Looking for the right effective hole mass among crystals of space group P3m1

Here the goal is an effective hole mass of 0.302 mₑ, to within 0.030 mₑ, and the candidates are 11 crystals of space group P3m1. Using PBE in CP2K, we calculate them one at a time. Previous calculations provide a starting point: the band gap of each candidate, shown here.

| candidate | band gap (eV) |
|---|---|
| Sc2InBN4 | 1.00 |
| GaBP2 | 0.38 |
| BaHfS3 | 1.49 |
| CaTiSeO2 | 0.65 |
| SrHfS3 | 1.34 |
| Pb3SeS2 | 0.90 |
| Sn2PbC3 | 0.38 |
| Al3GaSb4 | 0.38 |
| CaTiSO2 | 1.35 |
| CaHfS3 | 1.20 |
| YAlN2 | 1.72 |

The choice is guided by a pattern seen earlier in crystals of space group P3m1. Those whose band gap is larger mostly have a larger effective hole mass. The search begins with CaTiSO2, giving 0.801 mₑ. The result is above the target, so we turn to a crystal with a smaller band gap, namely Sc2InBN4 (1.00 eV), which gives 0.566 mₑ. The last two results, joined by a straight line, reach the target at a band gap of about 0.61 eV. Among the remaining crystals, CaTiSeO2 is nearest with 0.65 eV, giving 0.568 mₑ. CaTiSeO2 breaks the rule of thumb. Its result lies further from the target, which shows that the band gap alone does not decide the outcome. Since the result is too high, the next candidate has a smaller band gap. GaBP2, with 0.38 eV, gives 0.315 mₑ. That matches the target of 0.302 mₑ, so this crystal is the one the search was after.